Adjustment of strain along [0001] under uniaxial stress to set the density of states near the Fermi level of TaWN2 (P3m1)

Problem: find the strain along [0001] under uniaxial stress at which the density of states near the Fermi level of TaWN2 (P3m1) reaches 0.81 states/eV per atom within 0.01 states/eV per atom. The density of states near the Fermi level is calculated with WC in Quantum ESPRESSO. The atomic positions and cell shapes come from an earlier relaxation with r2SCAN. Only the settings -2, -1, 0, +1 and +2 % can be computed.

At -2 % the calculation yields 0.68 states/eV per atom. An extreme setting was used first and gave a value below the target. The search is thus confined to the settings on the opposite side, of which 0 % is taken next. It yields 0.75 states/eV per atom. A straight line through the last two runs reaches the target at about +1.7 %. The nearest available setting is +2 %, which gives 0.81 states/eV per atom. With this result the target of 0.81 states/eV per atom is reached within the tolerance, and the search stops.